The candidates are 8 crystals of space group Pmmm that contain germanium, and the target is a maximum zone-centre phonon frequency without LO shift of 216.6 cm⁻¹, within 20.0 cm⁻¹. Calculations with PBE in the unnamed code treat them one at a time.

The following table collects the mean nearest-neighbour distance of each candidate from earlier calculations.

| candidate | mean nearest-neighbour distance (Å) |
|---|---|
| ZrHfGe2O8 | 1.989 |
| HfSiGe2O8 | 1.894 |
| SiGe2SnO8 | 1.889 |
| SiGe2PbO8 | 1.902 |
| Ti2SiGe | 2.637 |
| HfWSiGe | 2.662 |
| Mn2HgGe | 2.680 |
| Ti3VSi2Ge2 | 2.585 |

For crystals of space group Pmmm that contain germanium, earlier results link a larger mean nearest-neighbour distance with a lower maximum zone-centre phonon frequency without LO shift in most cases, which indicates where to look next.

1. The search opens with ZrHfGe2O8, at 839.4 cm⁻¹.
2. Since the result exceeds the target, the next choice is Mn2HgGe, whose mean nearest-neighbour distance of 2.680 Å is larger. It yields 218.9 cm⁻¹.

This is the crystal sought, and the search ends.